### Pressure as a handle on the lattice parameter a of Sb2Te2S (Cm)

Here's the question: at which pressure does the lattice parameter a of Sb2Te2S (Cm) reach 14.6623 Å, to within 0.0200 Å? We answer it with rev-vdW-DF2 calculations in VASP 6.6.1. Before guessing, remember that the setting can only be 0, 1.5, 3, 4.5 and 6 GPa, because those are the runs we are able to do.

Our first run is at 0 GPa, and it returns 14.8540 Å. With the value too high, and given that pressure usually shortens the lattice parameters, the next setting to try is 1.5 GPa. It gives 14.7094 Å. That went the right way but not far enough, so we go on to 4.5 GPa, which gives 14.4824 Å. So the target lies between the results at 1.5 GPa and 4.5 GPa, and we try 3 GPa, in between. That gives 14.5975 Å. So the search ends without a hit. 1.5 GPa and 3 GPa are neighbours, and 14.6623 Å falls between their results, but neither is within the tolerance. The closer one is 1.5 GPa, at 14.7094 Å. A straight line between the two reaches 14.6623 Å at about 2.1 GPa.